Matching a desired elastic constant C12 within crystals with the cubic perovskite structure

The aim is to find, among 14 crystals with the cubic perovskite structure, a crystal whose elastic constant C12 is 43.96 GPa within 5.00 GPa. Each candidate is calculated in turn with SevenNet-0 in SevenNet 0.13.0.

For each candidate, the volume per atom has been calculated before. These values are summarised in the table that follows.

| candidate | volume per atom (Å³) |
|---|---|
| KPdF3 | 16.0 |
| YAlO3 | 10.3 |
| BaCuF3 | 15.4 |
| CsTlI3 | 49.4 |
| BaTaO3 | 14.2 |
| CsCdBr3 | 35.4 |
| CsCdCl3 | 30.5 |
| CsCdF3 | 19.1 |
| RbMgF3 | 14.1 |
| CaGeO3 | 10.9 |
| HgReO3 | 12.4 |
| SrZrO3 | 14.8 |
| CsBaH3 | 26.6 |
| CsCdI3 | 44.1 |

Earlier results are available for crystals with the cubic perovskite structure. They show that the elastic constant C12 mostly falls as the volume per atom rises, so a larger volume per atom points to a lower elastic constant C12. This guides the selection.

Starting with SrZrO3, the result is 80.34 GPa. The value lies above the target. The next choice is CsBaH3, with a larger volume per atom of 26.6 Å³. It gives 7.15 GPa. A linear estimate gives a volume per atom of about 20.7 Å³. Among the remaining candidates, CsCdF3 comes closest at 19.1 Å³. It gives 34.29 GPa. Drawing a straight line through the last two results gives a volume per atom near 16.4 Å³. KPdF3, with a volume per atom of 16.0 Å³, is the nearest candidate left and yields 45.04 GPa. The crystal therefore meets the target. No further candidates were examined.